## Locating the wanted volume per atom among crystals that contain zirconium

Task: find which of 10 crystals that contain zirconium has a volume per atom of 16.656 Å³, within 0.500 Å³. The volume per atom is calculated for one candidate at a time with PBE in VASP. Known mean atomic mass for all candidates:

```
candidate	structure	mean atomic mass (u)
ZrSnSe2S2	P222_1	72.0
ZrAl2PbO6	Imm2	44.8
ZrAl2PbO6	I-42m	44.8
ZrHf2SnO8	Cmmm	57.9
ZrHfSn2S8	C2/m	63.6
ZrCo6SiGe5	P6mm	64.3
ZrCo2P12	C2/c	38.7
ZrHfSe4	P4/nbm	97.6
Sr2ZrSnO6	P4/mbm	48.1
ZrSi3Ge4	Pm	58.2
```

For crystals that contain zirconium, the volume per atom is mostly larger where the mean atomic mass is higher, according to earlier results. The next candidate is chosen on this basis.

The search starts with ZrHf2SnO8, whose volume per atom comes out as 12.793 Å³.

The result lies below the target, so the search moves to a higher mean atomic mass. ZrSnSe2S2, at 72.0 u, gives 33.734 Å³.

A straight line through the last two results puts the target at a mean atomic mass of about 60.5 u. Of the remaining candidates, ZrSi3Ge4 comes nearest (58.2 u) and gives 19.759 Å³.

The search ended without a match. Based on the results so far and the search rule, the wanted crystal should have a mean atomic mass between 57.9 u and 58.2 u, but no untried candidate falls in that range. The closest result was that of ZrSi3Ge4, at 19.759 Å³.